### Selecting from crystals that contain zirconium by band gap

Which of 12 crystals that contain zirconium has a band gap of 1.6 eV, within 0.2 eV? The band gap is calculated for one candidate at a time with PBE in VASP 6.6.1. Earlier calculations provide the formation energy for every candidate, as given in the following table.

| candidate | formation energy (eV/atom) |
|---|---|
| MgZrO3 (R3c) | −3.135 |
| ZrHfNbNiSi4 (Pm) | −0.562 |
| Ba2ZrSi2O8 (P4bm) | −3.091 |
| Zr2HfSiO8 (Amm2) | −3.055 |
| ZrHfRu2 (Heusler) | −0.723 |
| CaZrSO2 (P4/mmm) | −2.622 |
| ZrHfTaN3 (P3m1) | −1.464 |
| Sr2Zr2TeSe5 (Amm2) | −1.405 |
| ZrTa5C6 (C2/m) | −0.706 |
| Zr6CN3 (R3) | −1.256 |
| ZrHf2SnO8 (I-42m) | −2.992 |
| ZrSi2N4 (I-42d) | −1.115 |

Among crystals that contain zirconium, a higher formation energy has in earlier results mostly gone together with a smaller band gap. The search makes use of this tendency.

1. ZrHfNbNiSi4 is calculated first. Its band gap is 0.0 eV.
2. The last value being too low, Sr2Zr2TeSe5 follows, with a lower formation energy of −1.405 eV/atom. It returns 0.0 eV.
3. The result is too low, so a crystal with a lower formation energy is taken next: CaZrSO2, with a formation energy of −2.622 eV/atom. It gives 1.9 eV.
4. Being too high, the last result points to a higher formation energy. ZrHfTaN3, with −1.464 eV/atom, is calculated next and gives 0.0 eV.

Result: no crystal found. Judging by the results so far and the rule that guided the search, the formation energy of the sought crystal is expected to lie between −2.622 eV/atom and −1.464 eV/atom. No untried candidate lies in this interval. The closest result was 1.9 eV, for CaZrSO2.